The task is to find the biaxial strain in the (100) plane that brings the band gap of SiGeC14 (Imm2) to 2.44 eV, within 0.06 eV. Calculations with GFN1-xTB in tblite answer it. At present the workflow accepts just the settings -0.75, 0, +0.75 and +1.5 %.

We begin with a run at -0.75 %, which gives 3.52 eV. At the outermost setting the first run gives a value that is too high. The remaining candidates all lie on one side, and the next run, with +0.75 %, gives 2.77 eV.

A linear estimate from the last two runs puts the target near +1.41 %. We run the nearest available setting, +1.5 %, and get 2.40 eV. This falls within the tolerance, which completes the search in three runs.